# Using the share of Hf replaced by Nb to reach a given volume per atom for SrHfO3 (Pnma)

We look for the share of Hf replaced by Nb that brings the volume per atom of SrHfO3 (Pnma) to 13.27 Å³, with a tolerance of 0.03 Å³, using PBEsol calculations in VASP. The set of available settings is limited to 0, 25, 50, 75 and 100 %.

A first run at 75 % yields 13.02 Å³. This is too low. With only one run it is not clear which way to go, so a second run is made at 100 %. It gives 12.90 Å³. A straight line through the last two runs reaches the target at about 23 %. The nearest available setting is 25 %, which gives 13.29 Å³. That is within the tolerance, so the search finishes after three runs.